Screening crystals of space group C2/c by formation energy

Using PBEsol in VASP 6.6.1, we work through 12 crystals of space group C2/c, one at a time, in search of a formation energy of −2.726 eV/atom within 0.090 eV/atom.

The table below collects the mean nearest-neighbour distance of every candidate from earlier calculations.

| candidate | mean nearest-neighbour distance (Å) |
|---|---|
| CaSn2O5 | 2.012 |
| Nb2O5 | 1.862 |
| ZnBe2 | 2.358 |
| Ba2CdO3 | 2.297 |
| InAuS3 | 2.397 |
| NaSi | 2.657 |
| InCuW2O8 | 1.899 |
| AlAgW2O8 | 1.882 |
| SrCa2Te3 | 3.163 |
| KCoSe2 | 2.518 |
| AgS | 2.412 |
| CsReN2F2 | 2.013 |

Earlier results establish a rule that holds for crystals of space group C2/c: the mean nearest-neighbour distance and the formation energy mostly rise together. This rule steers the search. The search starts at CaSn2O5, whose formation energy is −2.030 eV/atom. We continue with AlAgW2O8, whose mean nearest-neighbour distance is smaller at 1.882 Å, because the last result is too high. This yields −2.118 eV/atom. This is too high, so we turn to a crystal with a smaller mean nearest-neighbour distance: Nb2O5, with 1.862 Å, which gives −2.764 eV/atom. With this value within the tolerance, the search has found its crystal after three runs.